The aim is to find the biaxial strain in the (001) plane at which the mean nearest-neighbour distance of NbSiC2 (Pm) reaches 1.946 Å, within 0.001 Å. This is determined by calculations with PBEsol in GPAW. Calculations are available only at the following settings: 0, +1.2, +2.4 and +3.6 %.

A first calculation is carried out at +2.4 %. It gives 1.941 Å.

With the value too low, the relation that stretching a crystal usually moves its atoms apart determines the side on which to continue. The run at +3.6 % returns 1.946 Å. This is sufficiently close to 1.946 Å, and the search concludes at this point.